# Screening crystals that contain gallium for a target density of states at the Fermi level

Aim: a crystal among 12 crystals that contain gallium with a density of states at the Fermi level of 0.12 states/eV per atom, within 0.02 states/eV per atom. Method: r2SCAN in the unnamed plane-wave code, one candidate at a time.

I use the known mean atomic mass of each candidate, given in this table:

| candidate | structure | mean atomic mass (u) |
|---|---|---|
| GaAs | NiAs type | 72 |
| Ga2HgSn | Cm | 115 |
| Gd2GaAu2P | P-6m2 | 135 |
| Al2GaBSbAs5 | R3m | 63 |
| GaInSbAs | R3m | 95 |
| AlGaAsN | P3m1 | 46 |
| YGa3N4 | Cmmm | 44 |
| GaGeBiSe4 | I-4m2 | 95 |
| Ga2PN | P3m1 | 46 |
| Ta2GaMo | Heusler | 132 |
| Ga2CO | P3m1 | 42 |
| AlGaSbN | P3m1 | 58 |

I guide the choice by a trend seen in earlier results for crystals that contain gallium: those with a higher mean atomic mass mostly have a higher density of states at the Fermi level. I start with YGa3N4. Its density of states at the Fermi level comes out as 0.01 states/eV per atom. The value is below the target. I move to AlGaSbN, whose mean atomic mass is higher (58 u), and obtain 0.31 states/eV per atom. The last value is too high. I continue with AlGaAsN, whose mean atomic mass of 46 u is lower, and get 0.12 states/eV per atom. That matches the target of 0.12 states/eV per atom within the tolerance, and I stop after three runs.